**Crystals that contain lithium selected by their longitudinal speed of sound**

We ask which of 12 crystals that contain lithium has a longitudinal speed of sound of 4.9 km/s, within 0.1 km/s. The longitudinal speed of sound is calculated with PBEsol in the unnamed plane-wave code, one candidate at a time.

Earlier calculations provide the volume per atom for all of the candidates, summarised in the table that follows.

| candidate | structure | volume per atom (Å³) |
|---|---|---|
| Li2PtO2 | Immm | 10.375 |
| Li3Co4Ni2Ge3 | Imm2 | 10.645 |
| LiScNCl | R3m | 13.777 |
| LiCSN | R3m | 20.363 |
| Li2MgSiSe3S | Cm | 22.169 |
| LiIn2BiSe2 | I-4m2 | 29.392 |
| LiIn2AgS4 | I-4 | 23.131 |
| LiCo2Si | Heusler | 9.847 |
| KLiO | I4/mmm | 19.413 |
| Na5LiC6 | Imm2 | 16.551 |
| LiPt7 | Fm-3m | 14.555 |
| Li2FeO2 | Immm | 9.343 |

Among crystals that contain lithium, a larger volume per atom has mostly gone together with a lower longitudinal speed of sound in earlier results, and the search makes use of this. The search starts with LiIn2AgS4, whose longitudinal speed of sound is found to be 4.1 km/s. Being below the target, this result leads us to KLiO, which has a smaller volume per atom of 19.413 Å³. The calculation returns 4.9 km/s. That crystal meets the target within the tolerance, so the search concludes here, having taken two runs.